The lattice parameter a across crystals of space group C222 that contain phosphorus and how to locate a target value

Here we search 9 crystals of space group C222 that contain phosphorus for a lattice parameter a of 5.9927 Å within 0.0200 Å. We run GFN1-xTB calculations in tblite 0.8.0, one candidate after the other.

To guide the search we use the mean atomic mass, already known for each candidate and listed below.

| candidate | mean atomic mass (u) |
|---|---|
| B6SbAsP4 | 32.12 |
| Al3AsP2 | 36.30 |
| In6SbAsP4 | 84.12 |
| Al4Ga2SbAs4P | 58.32 |
| Al4GaInP6 | 39.86 |
| In3AsP2 | 80.22 |
| AlGa2In2P5 | 55.09 |
| Ga3AsP2 | 57.67 |
| AlGa2In3P6 | 58.06 |

We can use what is known about crystals of space group C222 that contain phosphorus. In earlier results, those with a higher mean atomic mass mostly had a larger lattice parameter a, and we choose the next candidate accordingly. We begin with Al4Ga2SbAs4P, which gives 5.6795 Å. To bring the result up, we pick a crystal with a higher mean atomic mass, namely In3AsP2 at 80.22 u. The calculation gives 6.0041 Å. This crystal is the one we were looking for, since its result lies within the tolerance of the target.